To identify which of 11 crystals that contain titanium reaches a mean nearest-neighbour distance of 2.034 Å within 0.030 Å, the mean nearest-neighbour distance is calculated candidate by candidate with r2SCAN as implemented in VASP. For all candidates the mean atomic mass is available beforehand, as given below.

<table>
<tr><th>candidate</th><th>structure</th><th>mean atomic mass (u)</th></tr>
<tr><td>Ti2Cu5AgMo2</td><td>P4mm</td><td>71.32</td></tr>
<tr><td>Ti2AlB6</td><td>R-3m</td><td>20.84</td></tr>
<tr><td>TiC3O8</td><td>Cmmm</td><td>17.66</td></tr>
<tr><td>TiIrRu2</td><td>P4/mmm</td><td>110.56</td></tr>
<tr><td>TiGeO4</td><td>P2_1/c</td><td>30.75</td></tr>
<tr><td>ZrTiVSi3</td><td>Amm2</td><td>45.71</td></tr>
<tr><td>ZrHfTi6N8</td><td>P2/m</td><td>41.81</td></tr>
<tr><td>Ti6BC3</td><td>Amm2</td><td>33.40</td></tr>
<tr><td>TiTaNb2Ru8</td><td>R3m</td><td>101.93</td></tr>
<tr><td>ScTi2AgO6</td><td>I-42m</td><td>34.46</td></tr>
<tr><td>Ti2CuRu</td><td>P4/mmm</td><td>65.09</td></tr>
</table>

For crystals that contain titanium, it is known from earlier results that the mean nearest-neighbour distance is mostly larger where the mean atomic mass is higher. This relation served as a guide in the search.

The search is begun with Ti2AlB6, giving 1.942 Å.

To raise the result, a crystal with a higher mean atomic mass is selected: TiGeO4 (30.75 u). Its calculation yields 1.898 Å.

Contrary to expectation, the calculation of TiGeO4 moves the result away from the target. The mean atomic mass is thus not all that counts, and the search is continued. To raise the result, a crystal with a higher mean atomic mass is selected: ZrHfTi6N8 (41.81 u). Its calculation yields 2.147 Å.

A linear estimate from the two most recent results suggests a mean atomic mass of roughly 36.79 u. The closest candidate left is ScTi2AgO6, at 34.46 u, which yields 2.034 Å.

This crystal is therefore the one that was sought, and the search was concluded after four runs.